Our question concerns BaZr2PbO6 (Pmm2): what biaxial strain in the (001) plane brings its minimum direct gap to 4.10 eV, give or take 0.03 eV? To find out, we run rSCAN calculations in VASP 6.6.1. All calculations start from structures that were relaxed with LDA in a previous step. For this task, the runs have been set up at -3, -1.5, 0, +1.5 and +3 % and at no other settings.

The first calculation, at 0 %, yields 4.19 eV. This is too high, and from a single run we cannot tell which way to go, so we make a second run at -1.5 %. It gives 4.29 eV. A linear estimate from the last two runs puts the target at roughly +1.4 %. The nearest setting available is +1.5 %, which gives 4.04 eV. Since 0 % and +1.5 % are neighbouring settings and neither of their results comes within the tolerance of the target, there is nothing left to try, even though the target of 4.10 eV lies between them. We therefore record +1.5 %, with 4.04 eV, as the closest setting, and note that linear interpolation puts the target at about +0.9 %.

Here are all the runs from this section, listed in the order they were carried out.

| strain (%) | minimum direct gap (eV) |
|---|---|
| 0 | 4.19 |
| -1.5 | 4.29 |
| 1.5 | 4.04 |